Matching a target band gap on the k-point mesh within crystals that contain cobalt

The aim was to identify which of 9 crystals that contain cobalt had a band gap on the k-point mesh of 2.18 eV within 0.10 eV. Candidates were calculated one after the other with PBE+U in VASP. Gaps under 0.1 eV are given as zero. Earlier calculations had provided the formation energy for every candidate, as summarised in the following table.

```
candidate	structure	formation energy (eV/atom)
Eu8Al3Co	P6_3mc	-0.02
FeCo2O4	Imma	-1.49
NdCoSeO6	P-31c	-2.01
SrCrCoF7	C2	-3.18
Mn2Co3RuO8	C2/m	-1.59
KCoCu2F7	C2/c	-2.21
Nb2Cr2Co2O9	Cc	-2.26
K3Na3CoO4	P6_3mc	-1.37
CoRhF5	C2/c	-2.02
```

For crystals that contain cobalt, earlier results indicated that the band gap on the k-point mesh was mostly smaller when the formation energy was higher. The choice of candidates followed this trend.

First, 0.00 eV was obtained for Eu8Al3Co. This result was too low, so a crystal with a lower formation energy was taken next: NdCoSeO6, with −2.01 eV/atom, gave 2.41 eV. As the result was too high, Mn2Co3RuO8 followed, with a higher formation energy of −1.59 eV/atom. It gave 0.00 eV. The search terminated after three runs without identifying the wanted crystal. Its formation energy was constrained by the results and the guiding rule to lie between −2.01 eV/atom and −1.59 eV/atom, yet the untried candidates all lay outside this range. The result closest to it was 2.41 eV, obtained for NdCoSeO6.